On the pressure required for a given volume per atom of IrMoO6 (P4/mmm)

Calculations with PBE, performed in Quantum ESPRESSO 7.5, are used to determine the pressure at which IrMoO6 (P4/mmm) attains a volume per atom of 13.342 Å³, to within 0.050 Å³. The set of settings at which calculations were possible is limited to 0, 5, 10 and 20 GPa.

The first calculation, at 0 GPa, gives 13.669 Å³. Given that the present result is too high, and given that pressure lowers the volume per atom, the appropriate next setting is 5 GPa. It gives 13.356 Å³. The result is therefore within the tolerance, and the search concludes.